The aim here is to find the pressure at which the mean nearest-neighbour distance of GaIn2Te2Se (Immm) reaches 2.889 Å, within 0.003 Å. This is done with calculations using PET-OMat-S in UPET 0.3.1. Calculations can only be carried out at the following settings: 0, 1, 2 and 3 GPa.

The first run, at 2 GPa, gives 2.906 Å.

The current result is too high. From physics it is known that pressure usually brings the atoms closer together. Following this, the next run used 3 GPa and gave 2.889 Å.

This meets the target of 2.889 Å within the tolerance, and the search ends.